**Screening films that contain cadmium for a set value of electron affinity**

Which of 8 films that contain cadmium has an electron affinity of 3.77 eV, within 0.03 eV? We calculate the electron affinity for one candidate at a time, with WC in SIESTA. Relaxation of the structures was done earlier, with PBE. Earlier calculations have already provided the band gap of every candidate:

```
candidate          crystal structure    film  band gap (eV)
MgCd2Te2Se(11-20)               P3m1   4.5 Å            2.5
CdZnS2(11-20)                    R3m   8.0 Å            2.1
Cd3Hg2Te4Se(100)               I-4m2   7.0 Å            1.2
AlInCdO4(11-20)                  R3m   8.4 Å            1.1
Mg2ZnCdO4(010)                    Cm   6.7 Å            1.8
MgCd4TeS4(100)                 I-4m2   6.4 Å            1.2
MgZnCdTe3(11-20)                P3m1   4.5 Å            2.6
ZnCdTe2(11-20)                  P3m1  11.3 Å            1.6
```

Earlier results show that for films that contain cadmium the band gap and the electron affinity mostly move in opposite directions: a larger band gap, a smaller electron affinity. The choice follows this rule.

Run 1, MgCd2Te2Se(11-20): 3.27 eV. The result is below the target, so the next candidate has a smaller band gap. Mg2ZnCdO4(010), at 1.8 eV, gives 3.75 eV. This is the crystal that was looked for, and the search ends.